Using PET-MAD-S 1.6 in UPET, I calculate the formation energy of one candidate at a time until one of 10 crystals that contain magnesium reaches -1.04 eV/atom, within 0.05 eV/atom. For each candidate, the mean nearest-neighbour distance is known from earlier calculations and is given here.

| candidate | structure | mean nearest-neighbour distance (Å) |
|---|---|---|
| Mg3ZnSi4N8 | P1 | 1.820 |
| MgZn2Hg3S6 | P3m1 | 2.430 |
| MgAu4S6 | R-3m | 2.432 |
| MgPd3 | Cu3Au type | 2.778 |
| Mg3Hg2SeS4 | R3m | 2.502 |
| Mg2Sn | antifluorite | 2.923 |
| K2Mg3Ga3 | R3m | 3.089 |
| YMg2 | P6_3/mmc | 3.173 |
| La4MgZn3 | Im-3m | 3.293 |
| MgF2 | Pa-3 | 2.010 |

Earlier results for crystals that contain magnesium show that those with a larger mean nearest-neighbour distance mostly have a higher formation energy. I use this to guide my choice. I start with Mg2Sn, whose formation energy comes out as -0.27 eV/atom. The result lies above the target. Next I take Mg3Hg2SeS4, with a smaller mean nearest-neighbour distance of 2.502 Å, and obtain -1.07 eV/atom. This candidate is the one I wanted, found after two runs.